Sought here is the strain along [111] under uniaxial stress at which Mg2Si (antifluorite) attains a transverse strain of 0.33 %, within 0.03 %, as calculated with PBEsol in Quantum ESPRESSO 7.5. For this search, the permitted settings are -1.6, -0.8, +0.8 and +1.6 % and no others.

Starting at +1.6 %, the calculation yields -0.25 %. So far the value is too low. Since a crystal that is stretched in one direction usually shrinks across it, the next setting lies on the side that corrects this, and -0.8 % gives 0.16 %.

From a linear estimate through the last two runs, the target lies at about -1.80 %. The closest setting, -1.6 %, gives 0.32 %. Since the result falls within the tolerance of the target, the search ends.

In the table that follows, each run is given in the order in which it was performed.

```
strain (%)  transverse strain (%)
1.6                         -0.25
-0.8                         0.16
-1.6                         0.32
```